Screening crystals that contain palladium for a target basal-plane product of resistivity and mean free path

This entry follows a search through 9 crystals that contain palladium for a basal-plane product of resistivity and mean free path of 9.7 ×10⁻¹⁶ Ω m², within 0.2 ×10⁻¹⁶ Ω m². Each candidate is calculated in turn with PBE, using VASP 6.6.1.

The table below lists the volume per atom of each candidate, as found in earlier calculations.

| candidate | structure | volume per atom (Å³) |
|---|---|---|
| CoNi2Pd | P-6m2 | 12.21 |
| CoCuPd | P3m1 | 12.96 |
| FePd | P4/mmm | 13.83 |
| Co3Pd | P-6m2 | 12.17 |
| Fe2PdPt | I4/mmm | 13.92 |
| YPd2Si2 | I4/mmm | 17.21 |
| Ni2PdPt | P4/mmm | 13.32 |
| Mn2CoPd | P-6m2 | 13.91 |
| InAuPd3Sn | P3m1 | 17.62 |

Among crystals that contain palladium, a larger volume per atom has mostly gone with a larger basal-plane product of resistivity and mean free path in earlier results, and the search uses that as a guide.

Starting with CoNi2Pd, we get 5.3 ×10⁻¹⁶ Ω m².

Since that is too low, we pick Fe2PdPt, whose volume per atom is larger at 13.92 Å³. Its result is 7.6 ×10⁻¹⁶ Ω m².

Too low. We move to a larger volume per atom and try YPd2Si2 (17.21 Å³), which gives 15.1 ×10⁻¹⁶ Ω m².

We stopped here without finding a suitable crystal. Judging by the data collected and the rule that guided the choices, a volume per atom from 13.92 Å³ to 17.21 Å³ is what's needed. None of the candidates not yet computed sits in that window. The best we got was 7.6 ×10⁻¹⁶ Ω m², for Fe2PdPt.